Choosing the biaxial strain in the (11-20) plane that gives ZnCdO2 (R3m) a wanted in-plane stress

The task is to find the biaxial strain in the (11-20) plane that gives ZnCdO2 (R3m) an in-plane stress of 1.1 GPa. The result may differ from the target by 0.2 GPa. Each run uses PBE+D4 in CP2K. The only settings that can be computed are -1, -0.5, +0.5 and +1 %.

The first run is at -1 %. It gives -1.5 GPa. The last value was too low. It is known that more stretching needs more tensile stress. We therefore try +0.5 %. With this setting the result is 0.8 GPa. The last step moved toward the target but fell short. So the next setting is +1 %, further along. The result is 1.6 GPa. No available setting meets the target. The results for +0.5 % and +1 % lie on either side of 1.1 GPa. Both miss the tolerance. The closest is +0.5 %, which gives 0.8 GPa. Straight-line interpolation puts the target at about +0.69 %.